At which biaxial strain in the (110) plane does the in-plane stress of CaHfTiPbO6 (I-4) reach -8.84 GPa, to within 0.70 GPa? Calculations with PET-MAD-S 1.6+D3(BJ) in UPET can answer that. Not every setting is open to calculation. Runs can be carried out at -2, -1, +1 and +2 % only.

A first calculation is made at +1 %. It returns 2.80 GPa. It is well established that more stretching needs more tensile stress. Given that the current value is too high, -2 % is the natural next choice, and it yields -8.41 GPa. Close enough: the search is complete.